# Matching a set mean nearest-neighbour distance within crystals that contain chlorine

This section looks for a crystal among 8 crystals that contain chlorine whose mean nearest-neighbour distance is 1.43 Å, within 0.04 Å. Candidates are calculated one after another with PBEsol in VASP.

Below, each candidate is shown with its mean atomic mass, which is available in advance.

| candidate | mean atomic mass (u) |
|---|---|
| Cs2Ba2BrCl5 (Cmmm) | 79.8 |
| SrH2CClO3 (C2/m) | 23.1 |
| Cs2Ge2I3Cl3 (P-4m2) | 89.8 |
| K2MoCl6 (Fm-3m) | 43.0 |
| Ga3Fe3N4Cl4 (Imm2) | 41.0 |
| Rb2PbCl6 (Fm-3m) | 65.6 |
| NaNbNCl (P-6m2) | 41.3 |
| CsRbScTlCl6 (F-43m) | 68.0 |

The choice of candidates follows a pattern seen in earlier results for crystals that contain chlorine: a higher mean atomic mass mostly comes with a larger mean nearest-neighbour distance.

First in line is Rb2PbCl6, with a mean nearest-neighbour distance of 2.77 Å. The result exceeds the target. Moving to a lower mean atomic mass, the next candidate is Ga3Fe3N4Cl4 (41.0 u), which gives 2.04 Å. With the result too high, SrH2CClO3 follows, having a lower mean atomic mass of 23.1 u. It gives 1.43 Å. The search ends here, since this crystal meets the target of 1.43 Å.